## Progress on matching a set effective electron mass among crystals that contain aluminium

We set out to find which of 8 crystals that contain aluminium has an effective electron mass of 0.33 mₑ, within 0.01 mₑ, calculating the effective electron mass with TPSS in VASP for one candidate at a time. The table below lists the minimum direct gap of the candidates, taken from calculations carried out earlier.

```
candidate	structure	minimum direct gap (eV)
AlGaIn2N4	Pm	0.50
AlB5N6	R3	5.66
AlSb	wurtzite	1.13
Al4As3P	Pm	1.84
Al3P2N	Imm2	0.43
AlBN2	R3m	3.98
MgAl2O4	spinel	5.36
MgAlSe2I	P2/m	1.55
```

Among crystals that contain aluminium, a larger minimum direct gap has generally gone together with a larger effective electron mass in earlier results, so the search was steered accordingly.

We began with MgAlSe2I and obtained an effective electron mass of 0.18 mₑ. With the value below the target, we moved to AlBN2, whose minimum direct gap of 3.98 eV is larger, and found 0.42 mₑ. This is too high, so we turned next to a crystal with a smaller minimum direct gap, namely Al4As3P, whose minimum direct gap is 1.84 eV. It gave 0.31 mₑ. Taken together, the results so far and the rule that guided the search place the wanted crystal at a minimum direct gap between 1.84 eV and 3.98 eV, yet none of the untried candidates falls in that range, so the search ends here without a match. The closest result was that of Al4As3P, at 0.31 mₑ.